At which biaxial strain in the (001) plane does the density of Al4SbAs2P (Pm) come to 3.65 g/cm³, within 0.01 g/cm³? The question was answered with PBE calculations carried out in GPAW 26.7.0. Runs are available at -3, -2, -1 and 0 % and at no other settings, which means the setting in question can only be one of these.

At 0 %, the first value obtained is 3.49 g/cm³. It is known that stretching a crystal usually lowers its density. With the current value too low, this pointed the search toward −2 %, and the run there gave 3.60 g/cm³.

A straight line through the last two runs reaches the target at about −2.9 %, so the nearest available setting, −3 %, is taken next and gives 3.65 g/cm³. Since the value is within the tolerance, the search ends at this run, having used three runs in total.